# Picking one of the crystals of space group P3m1 by its density of states near the Fermi level

Here we ask which of 9 crystals of space group P3m1 comes within 0.02 states/eV per atom of a density of states near the Fermi level of 0.16 states/eV per atom. Calculations with SCAN in GPAW are run for one candidate after another. All calculations start from crystal structures relaxed with rev-vdW-DF2. We already know the mean atomic mass of all candidates, as the following table shows.

```
candidate	mean atomic mass (u)
ReWTeS3	99.0
Si3Ge2SnC2	46.5
AuPb2SbTe5	152.3
TaMoTeSe3	106.9
AuGe2SbTe5	122.4
Si3Ge2PbC2	57.6
AuSn2SbTe5	132.7
PtTeSe	133.9
ReWTe2Se2	130.5
```

Among crystals of space group P3m1, a higher mean atomic mass usually goes with a higher density of states near the Fermi level, according to earlier results. This helps us decide which candidate to try next.

Our first calculation is for AuGe2SbTe5, with a result of 0.61 states/eV per atom. The value lies above the target, so we turn to Si3Ge2PbC2, whose mean atomic mass of 57.6 u is lower. It comes out at 0.16 states/eV per atom. So this crystal is the one we were searching for, and we can stop here.